A crystal with the wanted band gap among films with (001) faces that contain oxygen

Here is the search for a band gap of 3.644 eV, within 0.100 eV, among 10 films with (001) faces that contain oxygen. Each candidate was calculated in turn with LDA in VASP. The table below collects the mean nearest-neighbour distance of the candidates from earlier calculations.

| candidate | crystal structure | film | mean nearest-neighbour distance (Å) |
|---|---|---|---|
| AlGaO3(001) | C2/m | 5.5 Å | 1.894 |
| MgTi2O5(001) | Cmcm | 4.9 Å | 1.801 |
| VO2(001) | P4_2/mnm | 6.8 Å | 1.817 |
| SiO2(001) | P4_32_12 | 15.5 Å | 1.598 |
| ZnSnO3(001) | C2/m | 11.6 Å | 1.929 |
| TiO2(001) | P4_2/mnm | 5.8 Å | 1.786 |
| BaSrIrO4(001) | – | 13 Å, Sr at the surface | 2.171 |
| AgTcO4(001) | I4_1/a | 5.5 Å | 1.813 |
| CoNi2O3(001) | Immm | 8.9 Å | 1.933 |
| Mg2TeO(001) | – | 8 Å, Te at the surface | 2.367 |

Earlier results for films with (001) faces that contain oxygen show that those with a larger mean nearest-neighbour distance mostly have a smaller band gap, so I used that to guide the choice.

1. First up was ZnSnO3(001), with a result of 1.713 eV.
2. The value was below the target. Going to a smaller mean nearest-neighbour distance meant SiO2(001), at 1.598 Å, which gave 3.746 eV.
3. Too high, so I picked TiO2(001), whose mean nearest-neighbour distance of 1.786 Å is larger. Its result was 2.674 eV.

The search has come to an end without a match. Going by the results so far and the rule that guided the search, the crystal we want should have a mean nearest-neighbour distance between 1.598 Å and 1.786 Å, but none of the untried candidates falls in that range. The closest I got was SiO2(001), at 3.746 eV.